Picking one of the films with (101) faces that contain ruthenium by its work function

This search covers 12 films with (101) faces that contain ruthenium. The target is a work function of 3.46 eV, within 0.04 eV. We run PBEsol in the unnamed code for one candidate at a time. We already know the mean nearest-neighbour distance of every candidate from earlier calculations:

| candidate | crystal structure | film | mean nearest-neighbour distance (Å) |
|---|---|---|---|
| Ti5Ru4W(101) | P4/mmm | 9.0 Å | 2.539 |
| Sc3AuRu2(101) | P4/mmm | 12.3 Å | 2.660 |
| NiRuSi3Ge(101) | – | 13 Å, Ge at the surface | 2.314 |
| TiAl9Co8Ru2(101) | – | 11 Å, Ti at the surface | 2.417 |
| Nb8Ru(101) | – | 9 Å, Nb at the surface | 2.641 |
| Zr2Nb6Ru(101) | – | 9 Å, Zr at the surface | 2.713 |
| Al3CuRu2(101) | P4/mmm | 11.4 Å | 2.496 |
| Hf2Nb6Ru(101) | – | 9 Å, Hf at the surface | 2.713 |
| Ti4AlRu5(101) | P4/mmm | 11.9 Å | 2.507 |
| Al5Co4Ru(101) | – | 11 Å, Al at the surface | 2.429 |
| NiRuSi4(101) | – | 13 Å, Si at the surface | 2.306 |
| Al9Co8CuRu2(101) | – | 11 Å, Cu at the surface | 2.428 |

Earlier results for films with (101) faces that contain ruthenium show a pattern. Those with a larger mean nearest-neighbour distance mostly have a smaller work function. This guides our choice.

We start with Nb8Ru(101). Its work function comes out as 3.77 eV. This is too high. So we pick a crystal with a larger mean nearest-neighbour distance: Zr2Nb6Ru(101), with 2.713 Å. It gives 3.37 eV. The value is below the target. So the next crystal should have a smaller mean nearest-neighbour distance. Sc3AuRu2(101) has 2.660 Å, and it gives 3.44 eV. This is the crystal we were looking for.